The lattice parameter b of ZrTi3O8 (C2/m) is to reach 6.0943 Å within 0.0030 Å. The pressure needed is found by calculations with PBE in CP2K. Only the settings 0, 3, 6 and 12 GPa are available for runs.

At 0 GPa: 6.1072 Å. The value so far is too high. Since pressure usually shortens the lattice parameters, the next setting is 6 GPa, which gives 6.0776 Å. A straight line through the last two runs reaches the target at about 2.6 GPa. The nearest available setting, 3 GPa, gives 6.0922 Å. The search is complete after three runs, as this result lies within tolerance.